### Sc4AlInN6 (C2/m): strain along [010] under uniaxial stress needed for a given volume per atom

For Sc4AlInN6 (C2/m), the question is which strain along [010] under uniaxial stress gives a volume per atom of 10.911 Å³ within 0.006 Å³. Each run is a PET-OMAD-S calculation in UPET 0.3.1. Calculations are available only at -1, -0.5, 0, +0.5 and +1 %.

The first run, at 0 %, gives 10.941 Å³.

The value so far is too high. Since stretching a crystal usually gives it more volume, the next run uses -0.5 %, which gives 10.909 Å³.

This is within the tolerance of the target, and the search ends after two runs.